Task: find the biaxial strain in the (0001) plane at which the density of Pt5Te4Se5S (P3m1) reaches 10.06 g/cm³, within 0.01 g/cm³. Calculations with PBE+D3(BJ) in VASP 6.6.1. Runs are available only at -3, -2, -1 and 0 %.

Run 1, at -2 %: 10.13 g/cm³. Because stretching a crystal usually lowers its density, a value that is too high calls for a step toward 0 %. Run at 0 %: 10.02 g/cm³. From a linear fit to the last two runs, target near -0.7 %. Closest setting -1 % gives 10.08 g/cm³. Search ends without a match. The target, 10.06 g/cm³, falls between the results for the adjacent settings -1 % and 0 %, and both miss the tolerance. -1 % comes closest with 10.08 g/cm³. A straight line between them crosses the target near -0.7 %.